The task: find, among 10 crystals that contain germanium, one with a band gap of 2.450 eV, to within 0.100 eV. Each candidate is calculated separately with LDA in Quantum ESPRESSO 7.5. The atomic positions and cells were first relaxed with PBEsol. Each candidate has a known mean atomic mass, as follows:

\begin{tabular}{lrr}
\hline
candidate & structure & mean atomic mass (u) \\
\hline
TiVSiGe & Cm & 49.9 \\
GeSnO4 & Cmmm & 42.6 \\
CaAl2Ge2 & P-3m1 & 47.9 \\
GeSn3C2 & P3m1 & 75.5 \\
ZrSi4GeN8 & Pm & 27.7 \\
Si2GeSnO8 & Pmmm & 31.3 \\
HfAgGe & I4/mmm & 119.7 \\
ZnGeN2 & R3m & 41.5 \\
Si2GeO6 & C222 & 25.0 \\
SiGeO4 & Pmmm & 27.5 \\
\hline
\end{tabular}

In crystals that contain germanium, mean atomic mass and band gap mostly move in opposite directions: a higher mean atomic mass goes with a smaller band gap. Earlier results show this, and we use it here.

First candidate: GeSnO4. Result: 0.914 eV. The result is below the target. Next: a crystal with a lower mean atomic mass, namely Si2GeO6 (25.0 u). Result: 4.490 eV. From a straight line through the two most recent points, a mean atomic mass of about 35.0 u is expected to meet the target. Among those left, Si2GeSnO8 (31.3 u) is nearest, and its result is 2.103 eV. A straight line through the last two results puts the target at a mean atomic mass of about 30.4 u. Of the remaining candidates, ZrSi4GeN8 comes nearest (27.7 u). It gives 2.507 eV. So this is the crystal we were looking for.